TaN (I4_1md): which biaxial strain in the (001) plane gives a volume per atom of 10.48 Å³, to within 0.03 Å³? Calculations with PBEsol in Quantum ESPRESSO 7.5 should answer this. We are restricted to -2, -1, 0, +1 and +2 %. Any other setting cannot be run.

Starting at -2 % gives 10.30 Å³.

As the value is too low and stretching a crystal usually gives it more volume, the search moves to 0 %. This gives 10.62 Å³.

A straight line through the last two runs reaches the target at about -0.9 %. Nearest available setting is -1 %, which gives 10.46 Å³.

This is close enough to 10.48 Å³, so the search ends here, after three runs.